Determination of the pressure at which HfTiO4 (P-4m2) attains a target density

It was to be determined at which pressure the density of HfTiO4 (P-4m2) comes to 7.66 g/cm³ within 0.03 g/cm³. Calculations were performed with MACE 0.3.16 at the MACE-MPA-0 level. Only the settings 0, 3, 6 and 12 GPa can be used for the runs.

A first calculation was made at 0 GPa, yielding 7.50 g/cm³.

So far the result is too low. It is known that pressure raises the density. Accordingly, 3 GPa is chosen as the next setting, and 7.66 g/cm³ is obtained. The tolerance is met, and the search is concluded with two runs in total.